Using PBEsol+D3 in SIESTA, we calculate the effective hole mass of 8 crystals that contain sodium in sequence until one reaches 0.916 mₑ within 0.030 mₑ. Previous calculations provide the following values of minimum direct gap for the candidates:

```
candidate,structure,minimum direct gap (eV)
NaCl,rock salt,5.16
Na3BrCl2,P-3m1,4.34
NaBr,rock salt,4.31
Na2Te,antifluorite,2.21
NaLiS2,P3m1,1.09
NaI,rock salt,3.95
NaClO3,P2_1/m,4.75
NaH,rock salt,4.64
```

For crystals that contain sodium, a larger effective hole mass has mostly been found together with a larger minimum direct gap, and the selection relies on this. Starting with Na2Te, we obtain an effective hole mass of 0.624 mₑ. Since the value lies below the target, we choose NaI, a crystal with a larger minimum direct gap (3.95 eV). It returns 0.699 mₑ. The result falls short of the target. We turn to NaH, whose minimum direct gap is larger at 4.64 eV, and obtain 1.380 mₑ. From a straight line through the latest two points, the target corresponds to a minimum direct gap of about 4.17 eV. We calculate NaBr (4.31 eV), the closest match, and obtain 0.928 mₑ. With the target of 0.916 mₑ met, this crystal is the one sought, found after four runs.